This search aims to find which of 13 crystals that contain selenium reaches a minimum direct gap of 2.743 eV, to within 0.070 eV. The calculations use SCAN in GPAW 26.7.0, one crystal after another. The structures themselves were not optimized in this step but had already been relaxed with PBE. The table below lists the mean atomic mass of each candidate, which is already known.

| candidate | mean atomic mass (u) |
|---|---|
| MgCdSeS (P3m1) | 61.94 |
| ZnCd3Se2S2 (P3m1) | 78.08 |
| BeCdTeSe (P3m1) | 82.00 |
| LiPSe2 (Cc) | 48.96 |
| Al2SeS (Pmn2_1) | 41.25 |
| Cd2TeSe (R3m) | 107.85 |
| KNaLi2Se2 (P4mm) | 38.98 |
| Cd3HgSe2S2 (P3m1) | 94.99 |
| CdPbTeSe (P3m1) | 131.55 |
| ZnCd3Te2Se2 (P3m1) | 101.97 |
| Zn3HgSeS3 (P3m1) | 71.49 |
| MgZn3Se2S2 (P3m1) | 55.31 |
| MgCd3Te2Se2 (P3m1) | 96.83 |

Among crystals that contain selenium, the mean atomic mass and the minimum direct gap tend to move in opposite directions in earlier results, so a higher mean atomic mass points to a smaller minimum direct gap. This helps decide where to look.

To start with, CdPbTeSe is calculated and gives 1.248 eV.

The result falls short, which calls for a crystal with a lower mean atomic mass. The choice falls on Zn3HgSeS3, at 71.49 u, and the calculation gives 1.088 eV.

Zn3HgSeS3 breaks the rule of thumb by moving away from the target, so more than the mean atomic mass must be at work. The search continues nonetheless. Since the value is below the target, the search moves to a crystal with a lower mean atomic mass, namely Al2SeS (41.25 u), which gives 2.023 eV.

The value lies below the target. A lower mean atomic mass is needed, and KNaLi2Se2, with 38.98 u, gives 2.748 eV.

That is within the tolerance, so this crystal is the one the search was looking for, found after four runs.